# Minimum direct gap of NbAlO4 (P-4m2) as a function of pressure

At which pressure does the minimum direct gap of NbAlO4 (P-4m2) reach 4.223 eV, within 0.010 eV? This is determined by calculations with GLLB-SC in GPAW 26.7.0. The geometries were taken from an earlier relaxation with PBE. No settings other than 0, 5, 10 and 20 GPa were considered in the calculations.

The search is started at 20 GPa, where 4.487 eV is obtained. The extreme setting used first gave too high a value. Consequently, only the settings on one side were left to be tried, and the run with 5 GPa followed, yielding 4.301 eV. A linear estimate through the last two results gives about -1.3 GPa. The closest available setting, 0 GPa, is used next and yields 4.218 eV. The deviation from the target is within the tolerance. The search was therefore closed.